Target: a density of 10.17 g/cm³ for CuAuSn2 (P-3m1), within 0.02 g/cm³. Variable: biaxial strain in the (0001) plane. Method: PET-MAD-S 1.6 in UPET. Runs are available only at -1.6, -0.8, 0, +0.8 and +1.6 %.

Starting at 0 %, the calculation gives 9.98 g/cm³.

The last result was too low. Given that stretching a crystal usually lowers its density, -1.6 % is chosen next. It yields 10.17 g/cm³.

The result lies within tolerance. Total: two runs.